Among 9 crystals that contain hafnium, one with a density of 8.02 g/cm³, within 0.20 g/cm³, was sought. Each candidate was calculated in turn with r2SCAN in VASP.

The candidates, with their mean atomic mass as already known:

<table>
<tr><th>candidate</th><th>structure</th><th>mean atomic mass (u)</th></tr>
<tr><td>Zr3HfC3N</td><td>R3m</td><td>62.8</td></tr>
<tr><td>Hf2TiNbO8</td><td>I-42m</td><td>52.1</td></tr>
<tr><td>HfTlIrRu</td><td>F-43m</td><td>169.0</td></tr>
<tr><td>HfAg5Sn2</td><td>Pmm2</td><td>119.4</td></tr>
<tr><td>Hf2N2O</td><td>P2/c</td><td>80.2</td></tr>
<tr><td>HfOsSi</td><td>P-62m</td><td>132.3</td></tr>
<tr><td>ZrHf3O8</td><td>Cmmm</td><td>62.9</td></tr>
<tr><td>Zr2HfSiO8</td><td>Cm</td><td>43.1</td></tr>
<tr><td>HfPd2</td><td>I4/mmm</td><td>130.4</td></tr>
</table>

For crystals that contain hafnium, a higher mean atomic mass had mostly gone with a higher density in earlier results, and this was used to decide which candidate to try.

First, HfPd2 was calculated: 12.90 g/cm³.

Too high, so the search moved to a lower mean atomic mass, choosing ZrHf3O8 at 62.9 u. It gave 9.74 g/cm³.

The result was too high. Next came Zr2HfSiO8, with a lower mean atomic mass of 43.1 u, which gave 5.60 g/cm³.

From the last two results, a linear estimate placed the target near a mean atomic mass of 54.7 u. The candidate closest to this, Hf2TiNbO8 with 52.1 u, gave 8.12 g/cm³.

This one fell within the tolerance and was taken as the result of the search for 8.02 g/cm³.